**Worked example: choosing among crystals that contain selenium by volume per atom**

Using PBE calculations in GPAW, one crystal at a time, we look among 14 crystals that contain selenium for a volume per atom of 36.70 Å³, within 0.60 Å³.

Before any calculation, the mean atomic mass of all candidates is known. It is listed below.

```json
[
  {"candidate": "SiSe2 (rutile)", "mean atomic mass (u)": 62.01},
  {"candidate": "ZnCd2Te2Se (I-4m2)", "mean atomic mass (u)": 104.06},
  {"candidate": "Pb2TeSe (P-4m2)", "mean atomic mass (u)": 155.24},
  {"candidate": "HfVSe4 (P4/mmm)", "mean atomic mass (u)": 90.89},
  {"candidate": "Cu2ZnSnSe4 (I-42m)", "mean atomic mass (u)": 78.38},
  {"candidate": "Be6Te5Se (Cm)", "mean atomic mass (u)": 64.25},
  {"candidate": "KNa3Se2 (P-4m2)", "mean atomic mass (u)": 44.34},
  {"candidate": "Cd3HgSe2S2 (P3m1)", "mean atomic mass (u)": 94.99},
  {"candidate": "BaSe (rock salt)", "mean atomic mass (u)": 108.15},
  {"candidate": "Sn4SeS7 (R3m)", "mean atomic mass (u)": 64.85},
  {"candidate": "Cd3TeSeS (Imm2)", "mean atomic mass (u)": 95.98},
  {"candidate": "MgZn2CdSe4 (Pm)", "mean atomic mass (u)": 72.92},
  {"candidate": "Ga2Se3 (Cc)", "mean atomic mass (u)": 75.27},
  {"candidate": "Ga2TeSe (Pbcm)", "mean atomic mass (u)": 86.50}
]
```

Earlier results give a useful hint here. For crystals that contain selenium, a higher mean atomic mass mostly goes together with a larger volume per atom, so we can use the mean atomic mass of each candidate to guide the choice.

We start with Cd3HgSe2S2, for which the calculation gives 27.99 Å³.

The value lies below the target, so the next candidate should have a higher mean atomic mass. We take Pb2TeSe, with 155.24 u, and obtain 44.69 Å³.

The value lies above the target, so the next candidate should have a lower mean atomic mass. We take ZnCd2Te2Se, with 104.06 u, and obtain 31.55 Å³.

We are below the target and therefore move to a higher mean atomic mass. For BaSe, at 108.15 u, we find 37.11 Å³.

This is the crystal we were looking for, and it took four runs to find it.